We now ask at which pressure the density of ZrTi2Pb3O9 (P4/mmm) reaches 7.940 g/cm³, to within 0.010 g/cm³, and we answer this with calculations using SevenNet-0 in SevenNet. In answering this, we are restricted to the settings at which a run can be made, namely 0, 1.5, 3 and 6 GPa.

The first run, at 0 GPa, gives 7.869 g/cm³.

To correct a value that is too low, we use the fact that pressure raises the density. It points to 3 GPa as the next setting, for which we find 8.013 g/cm³.

Fitting a straight line to the last two points, we expect the target at about 1.5 GPa, so the next run is at 1.5 GPa, the nearest available setting. It yields 7.942 g/cm³.

This meets the target of 7.940 g/cm³ within the tolerance, which brings the search to an end.